## Finding the right biaxial strain in the (001) plane for a chosen band gap in LiAlO2 (P4_12_12)

We want the biaxial strain in the (001) plane at which LiAlO2 (P4_12_12) has a band gap of 4.57 eV, to within 0.01 eV, and we find it with PBEsol calculations in Quantum ESPRESSO. Runs are possible at -0.5, 0, +0.5 and +1 %, and at no other settings.

We start at 0 % and get 4.64 eV. That is too high, and a single run does not show which way to go, so the next run is at +0.5 %. It gives 4.61 eV.

The last two runs, joined by a straight line, reach the target at roughly +1.17 %. So the next run is at +1 %, the nearest setting available, giving 4.57 eV. So +1 % is the answer, giving 4.57 eV against a target of 4.57 eV. It took three runs in all.

All of the runs mentioned so far are collected below, in the order they were done.

| strain (%) | band gap (eV) |
|---|---|
| 0 | 4.64 |
| 0.5 | 4.61 |
| 1 | 4.57 |